I looked for the biaxial strain in its plane at which WMoTe4 (single layer) has a mean nearest-neighbour distance of 2.7523 Å, allowing 0.0004 Å either way, using PET-OMat-S in UPET. As it stands, we can compute results at -1, 0, +1 and +2 % and at no other settings.

At 0 %, the first calculation gave 2.7552 Å. With the result too high, I relied on the fact that stretching a crystal usually moves its atoms apart. That points towards −1 %, which gave 2.7522 Å. As this is within the tolerance, no further runs were needed. The search took two runs in total.